## Adjusting biaxial strain in the (0001) plane to reach a target mean nearest-neighbour distance in Pt2Rh (CdI2 type)

Calculations at the PBE level in VASP 6.6.1 are used here to find at which biaxial strain in the (0001) plane the mean nearest-neighbour distance of Pt2Rh (CdI2 type) equals 2.7389 Å, within 0.0006 Å. We can run the calculations at 0, +0.75, +1.5 and +2.25 %, and at no other settings.

The first run, at 0 %, gives 2.7439 Å. Starting from an end setting gave a result that is too high. The search therefore proceeds in the one direction left open, to +1.5 %, where the result is 2.7349 Å.

Following a linear estimate from the last two results, the target lies near +0.83 %, so the next run is at +0.75 %. It gives 2.7390 Å. With this result inside the tolerance, no further runs are needed.